**Screening of crystals of four elements for a prescribed minimum direct gap**

Target: minimum direct gap of 0.708 eV, tolerance 0.080 eV. Candidates: 16 crystals of four elements. Method: PBEsol+D3(BJ). Program: VASP. Calculations are made one candidate at a time. Atomic positions and cell parameters were taken from a preceding r2SCAN relaxation.

Each candidate is listed with its mean atomic mass, which does not need to be calculated.

```
candidate,mean atomic mass (u)
Cd4TeSeS2 (Amm2),90
BaSrZnP2 (Cmc2_1),70
GaInCdO4 (R3m),52
MgZn7Se2S6 (P3m1),52
InGaZnO4 (R3m),45
Zn2CdSeS2 (I-4m2),64
Zn2BeSe2S (P3m1),55
BaSrHgP2 (Cmc2_1),97
SrAgSF (P4/nmm),62
Zn2SiGeAs4 (I-4),66
Al4GaP4N (Imm2),32
SiBPN4 (R3),18
BaCaSn2O6 (P4/mmm),51
Al2Ga2SbP3 (Amm2),51
MgGaInO4 (R3m),39
GaIn5AsP5 (Pmm2),73
```

The choice is guided by earlier results for crystals of four elements: in these, the minimum direct gap is mostly smaller where the mean atomic mass is higher. For Zn2CdSeS2, the first crystal calculated, the minimum direct gap comes out as 1.192 eV. The value is too high. GaIn5AsP5, with its higher mean atomic mass of 73 u, is calculated next and yields 0.368 eV. Joining the last two results by a straight line gives a mean atomic mass of about 69 u for the target. The closest candidate left is BaSrZnP2, at 70 u, which yields 0.666 eV. The result agrees with the target of 0.708 eV within the tolerance. This crystal is therefore the one sought, found after three runs.